We ask at which pressure the lattice parameter c of TaAlO4 (P-4m2) reaches 4.996 Å within 0.010 Å, and answer this with PBE calculations in GPAW. We compute this quantity only at 0, 4, 8, 12 and 16 GPa.

The search begins at 4 GPa, which yields 5.137 Å. Because pressure usually shortens the lattice parameters and the present value is too high, we choose 12 GPa as the next setting. It gives 5.040 Å. A straight line through the last two runs reaches the target at about 15.6 GPa. The nearest available setting, 16 GPa, gives 4.999 Å. With this value inside the tolerance around the target of 4.996 Å, the search concludes.